### Screening films with (0001) faces for a target ionisation energy

The question is which of 9 films with (0001) faces has an ionisation energy of 7.265 eV, within 0.080 eV. The ionisation energy is calculated for one candidate at a time with PBE+D3 in CP2K 2026.2. Relaxation of the crystal structures had been done beforehand with PBEsol. Listed below is the band gap of every candidate, as obtained in earlier calculations.

```json
[
  {"candidate": "CdSnO3(0001)", "crystal structure": "R-3", "film": "15.0 Å", "band gap (eV)": 1.510},
  {"candidate": "La2O3(0001)", "crystal structure": "P-3m1", "film": "12.1 Å", "band gap (eV)": 4.080},
  {"candidate": "Ge3N4(0001)", "crystal structure": "P6_3/m", "film": "4.6 Å", "band gap (eV)": 0.415},
  {"candidate": "Al2O3(0001)", "crystal structure": "R-3c", "film": "6.5 Å", "band gap (eV)": 5.195},
  {"candidate": "InCu3O2(0001)", "crystal structure": "R-3m", "film": "13.0 Å", "band gap (eV)": 0.250},
  {"candidate": "GaInO3(0001)", "crystal structure": "R-3", "film": "4.7 Å", "band gap (eV)": 1.396},
  {"candidate": "GeO2(0001)", "crystal structure": "P3_221", "film": "5.7 Å", "band gap (eV)": 1.900},
  {"candidate": "Ga2O3(0001)", "crystal structure": "R-3c", "film": "6.7 Å", "band gap (eV)": 3.139},
  {"candidate": "In2O3(0001)", "crystal structure": "R-3c", "film": "9.7 Å", "band gap (eV)": 1.501}
]
```

For films with (0001) faces, earlier results point to a link: a larger band gap usually comes with a higher ionisation energy. The search uses this as a guide.

The first candidate is CdSnO3(0001), with an ionisation energy of 6.508 eV.

This is too low, so a crystal with a larger band gap is next: Ga2O3(0001), with 3.139 eV. It gives 7.279 eV.

Its value matches the target of 7.265 eV within the tolerance, so the search ends here.